# Picking out a crystal of wanted minimum direct gap from crystals that contain nitrogen

Using Quantum ESPRESSO 7.5 with TPSS, we calculate the minimum direct gap of 8 crystals that contain nitrogen one at a time, until one reaches 1.993 eV within 0.200 eV. Prior to these calculations, each structure was relaxed using PBE. Known values of mean atomic mass for all candidates:

| candidate | mean atomic mass (u) |
|---|---|
| Si3N4 (P6_3/m) | 20 |
| MgSiN2 (P3m1) | 20 |
| ZnSiN2 (P3m1) | 30 |
| YAl5N6 (C2/m) | 26 |
| Si3N4 (P31c) | 20 |
| ScB5N6 (P3m1) | 15 |
| AlB5N6 (P3m1) | 14 |
| Sc5Al3N8 (Pm) | 26 |

The choice is guided by earlier results for crystals that contain nitrogen: where the mean atomic mass is higher, the minimum direct gap is mostly smaller. We start with Si3N4 (P31c), which gives 4.891 eV. With the result too high, we turn to YAl5N6, which has a higher mean atomic mass (26 u). Result: 1.924 eV. That matches the target of 1.993 eV, and the search among crystals stops here.